Using the unnamed code with PBEsol, we search for the pressure at which ScInW2O8 (P-3m1) reaches a density of 5.75 g/cm³, within 0.04 g/cm³. Calculations are available only at the following settings: 0, 2, 4, 6 and 8 GPa.

The search begins at 0 GPa, where the result is 5.10 g/cm³. The value so far is too low. Since pressure raises the density, the next setting should lie on the side this indicates, so we try 2 GPa. It gives 5.36 g/cm³. The last step went the right way but not far enough, so the next run is at 4 GPa, further on. It gives 5.56 g/cm³. A linear estimate from the last two runs puts the target at about 5.9 GPa. The nearest setting we can use is 6 GPa, and it gives 5.73 g/cm³. This is within the tolerance of the target, so the search ends here.